# Search for the share of Ge replaced by C at which SiGe (zinc blende) reaches a given lattice parameter a

For SiGe (zinc blende), the share of Ge replaced by C is varied until the lattice parameter a comes to 5.5162 Å within 0.0070 Å. Runs use GPAW 26.7.0 with PBEsol. Runs are possible only at 0, 3.7, 6.25 and 12.5 %.

Run 1 at 6.25 %: 5.4761 Å. This is too low, and one run does not show which way to go, so a second run is made at 0 %. It gives 5.5568 Å. Drawing a straight line through the last two runs puts the target at about 3.1 %. The run at 3.7 %, nearest to it, gives 5.5120 Å. That is close enough to 5.5162 Å, and no further runs are made.

The complete list of runs, in chronological order, is as follows.

\begin{tabular}{lr}
\hline
share replaced (\%) & a (Å) \\
\hline
6.25 & 5.4761 \\
0 & 5.5568 \\
3.7 & 5.5120 \\
\hline
\end{tabular}